The task here is to pick out, from 11 crystals that contain nitrogen, one with a mean nearest-neighbour distance of 2.1569 Å to within 0.0200 Å. The mean nearest-neighbour distance is calculated one crystal after another, using r2SCAN in VASP 6.6.1. The candidates, with their mean atomic mass, which is known already:

| candidate | structure | mean atomic mass (u) |
|---|---|---|
| ScGa3N4 | Pm | 38.77 |
| Al7GaP4N4 | P1 | 27.41 |
| Ge3N4 | P6_3/m | 39.13 |
| AlGaInN3 | P6_3mc | 42.26 |
| HfInN2 | P4/mmm | 80.33 |
| HfTi2CN2 | Immm | 52.37 |
| Hf4CrN5 | I4/m | 83.60 |
| Al2In2BN5 | I-4m2 | 36.44 |
| TaWN2 | Imm2 | 98.20 |
| SrCa2SbN | P4/mmm | 60.71 |
| ZrTi2Ta2N5 | R3m | 61.89 |

The choice leans on earlier results for crystals that contain nitrogen, where a higher mean atomic mass has mostly meant a larger mean nearest-neighbour distance. I started with HfInN2, which gives a mean nearest-neighbour distance of 2.2994 Å. Too high. Going to a lower mean atomic mass, I picked ZrTi2Ta2N5 (61.89 u), which gives 2.1705 Å. That matches the target of 2.1569 Å, and the search is done after two runs.